Target for BN (zinc blende): phonon-limited electron mobility at 300 K of 1691.9 cm²/(V s), tolerance 40.0 cm²/(V s). The setting varied is biaxial strain in the (001) plane. Calculations use PBEsol in Quantum ESPRESSO 7.5. The mobility also draws on other calculations: HSE06 bands from VASP, and GGA electron–phonon couplings from Quantum ESPRESSO. Only -4.5, -3, -1.5 and 0 % are open for calculation.

Starting at 0 %: 1144.9 cm²/(V s). Too low on the first run, which already used an extreme setting. The search can only continue on the opposite side. -3 % gives 1683.0 cm²/(V s). That meets the target of 1691.9 cm²/(V s) within tolerance. Search closed after two runs.